**Li2AgGe (R-3m): pressure needed for a chosen mean nearest-neighbour distance**

For Li2AgGe (R-3m), the pressure is varied until the mean nearest-neighbour distance is 2.56 Å within 0.01 Å. Each run is a PBE calculation in the unnamed code. Possible settings: 0, 1.5, 3 and 6 GPa only.

A first calculation at 1.5 GPa yields 2.62 Å. Next run: 3 GPa, chosen because the value is too high and pressure usually brings the atoms closer together. It gives 2.60 Å. A straight line through the last two runs reaches the target at about 6.0 GPa. The nearest available setting is 6 GPa, which gives 2.57 Å. Target reached within the tolerance after three runs, so no further runs are needed.